The question here is which of 15 crystals that contain lithium has a density of 1.759 g/cm³, within 0.200 g/cm³. The density was calculated with PBE in VASP 6.6.1, for one candidate at a time.

Before the search, the mean atomic mass of each candidate was already available. It is listed below.

```
candidate  structure  mean atomic mass (u)
BaLi2S2       P2_1/m                 43.07
Li3Ta2O       P6/mmm                 66.45
LiSi2           C2/m                 21.04
Li4C2F        P4/mmm                 10.11
Li3H2            R32                  4.57
LiAl4O          Cmmm                 21.81
LiBe4           Cmmm                  8.60
Li3Lu       P6_3/mmc                 48.95
Li2Hg          P-6m2                 71.49
Li3Br            R32                 25.18
Li5Cl3        P6/mmm                 17.63
LiNbO3          R-3m                 29.57
LiCl            Pmmm                 21.20
LiF             I4mm                 12.97
Li4TaO        P6/mmm                 37.45
```

In earlier results for crystals that contain lithium, the mean atomic mass and the density mostly rise together, so that a higher mean atomic mass goes with a higher density. We use this to pick candidates.

A first calculation for Li5Cl3 gives 1.284 g/cm³. This is below the target, so we turned to LiAl4O, whose mean atomic mass of 21.81 u is higher. Its result is 2.043 g/cm³. A straight line through the last two results puts the target at a mean atomic mass of about 20.25 u. Of the candidates left, LiSi2 comes nearest (21.04 u), and it gives 1.881 g/cm³. This crystal satisfies the target of 1.759 g/cm³, which ends the search.